Screening crystals of two elements by shear modulus

One candidate at a time, calculations with PET-OMAD-S in UPET determine the shear modulus until one of 15 crystals of two elements gives 23.67 GPa within 4.00 GPa. The following table gives the volume per atom of each candidate from earlier calculations.

| candidate | structure | volume per atom (Å³) |
|---|---|---|
| PdSi | CsCl type | 13.9 |
| Ti3Ga | P6_3/mmc | 15.7 |
| Li3As | P6_3/mmc | 15.7 |
| VRh3 | Cu3Au type | 13.2 |
| ZrAu2 | I4/mmm | 18.2 |
| ScZn2 | I4/mmm | 16.5 |
| NbSi | Cmmm | 15.5 |
| CaF2 | Pnma | 12.2 |
| TeSe3 | Im-3m | 23.9 |
| BeS | wurtzite | 14.2 |
| TaRu3 | Cu3Au type | 14.3 |
| Ti2Sn | P6_3/mmc | 17.7 |
| InTe | Immm | 29.0 |
| PdSb | NiAs type | 20.2 |
| AlN | zinc blende | 10.5 |

For crystals of two elements, earlier results link a larger volume per atom to a lower shear modulus in most cases. The choice of the next candidate follows this trend.

The search starts with AlN, whose shear modulus comes out at 114.35 GPa.

The value is too high, so PdSb, with a larger volume per atom of 20.2 Å³, comes next and gives 28.88 GPa.

That is too high, so the next candidate has a larger volume per atom: TeSe3, with a volume per atom of 23.9 Å³. It gives 20.08 GPa.

This matches the target of 23.67 GPa, and the search ends after three runs.